**Selection by Young's modulus within a set of crystals of space group C2/m that contain nitrogen**

Which of the 13 crystals of space group C2/m that contain nitrogen has a Young's modulus of 250.27 GPa, within 10.00 GPa? To answer this, candidates were calculated one after another with PET-OMat-S in UPET.

Values of formation energy for each candidate, taken from earlier calculations, are listed below.

<table>
<tr><th>candidate</th><th>formation energy (eV/atom)</th></tr>
<tr><td>HfW5N6</td><td>−0.246</td></tr>
<tr><td>Zr4Hf3N7</td><td>−1.818</td></tr>
<tr><td>Mg2CdC3N6</td><td>−0.473</td></tr>
<tr><td>Sc4Al3N7</td><td>−1.589</td></tr>
<tr><td>Y2Sc2InN5</td><td>−1.414</td></tr>
<tr><td>YAl4N5</td><td>−1.220</td></tr>
<tr><td>Ti3CN2</td><td>−1.507</td></tr>
<tr><td>ZrHf3N4</td><td>−1.816</td></tr>
<tr><td>HfGeN2</td><td>−0.649</td></tr>
<tr><td>Sc4Ga3N7</td><td>−1.119</td></tr>
<tr><td>Sc7AlN8</td><td>−1.842</td></tr>
<tr><td>Sc4In3N7</td><td>−0.988</td></tr>
<tr><td>Zn2CdC3N6</td><td>−0.048</td></tr>
</table>

Among crystals of space group C2/m that contain nitrogen, earlier results show that a higher formation energy generally goes with a lower Young's modulus. This trend guided the choice of candidates.

The initial candidate was Mg2CdC3N6, whose Young's modulus came out at 88.04 GPa.

With the result below the target, the search moved to Ti3CN2, whose formation energy is lower at −1.507 eV/atom, and obtained 433.27 GPa.

Joining the last two results by a straight line gives a formation energy of approximately −0.959 eV/atom for the target. The candidate nearest to this, Sc4In3N7 (−0.988 eV/atom), returned 273.57 GPa.

The result lies above the target. The next candidate, HfGeN2, has a higher formation energy (−0.649 eV/atom) and gave 177.91 GPa.

On the basis of the results obtained so far and the rule that guided the search, the sought crystal should have a formation energy between −0.988 eV/atom and −0.649 eV/atom. None of the untried candidates falls within this range. The closest value found was that of Sc4In3N7, at 273.57 GPa.